**Finding a crystal with a chosen minimum direct gap among crystals of four elements**

Among 15 crystals of four elements, I looked for one with a minimum direct gap of 4.757 eV, within 0.070 eV. I calculated the minimum direct gap with PBE in GPAW 26.7.0, one candidate at a time. From earlier calculations I already have the formation energy of every candidate. They are listed here:

```
candidate,structure,formation energy (eV/atom)
AlBSbAs,P3m1,0.041
Zn5CdSe2S4,P3m1,-0.743
Zn6TeSe2S3,P3m1,-0.685
LuScSi2O7,C2,-3.122
BaCa2Sn3O9,P4/mmm,-2.097
HfTi2Ge3O9,P4/mmm,-1.985
ZnCdSn4O6,Cm,-1.180
Cs2GePbCl6,P4/mmm,-1.459
GePb2SeS2,P3m1,-0.423
SrSc2HfO6,P4/mmm,-2.833
Al2In3BN6,Cm,-0.302
BaSrTi2O6,Pmm2,-3.092
GaCuAsF,I2_12_12_1,-0.703
Ca2NbAlS6,R3,-1.377
Al2CuAuO4,P-6m2,-1.921
```

For crystals of four elements, the earlier data suggest a pattern: the formation energy and the minimum direct gap mostly move in opposite directions. So when I needed a smaller minimum direct gap, I looked at candidates with a higher formation energy.

For the first candidate, BaCa2Sn3O9, I obtained 1.971 eV. Since the result was too low, the next candidate needed a lower formation energy. I chose LuScSi2O7, with -3.122 eV/atom, and got 4.732 eV. With this result within the tolerance, the search is over after two runs, and this is the crystal I was after.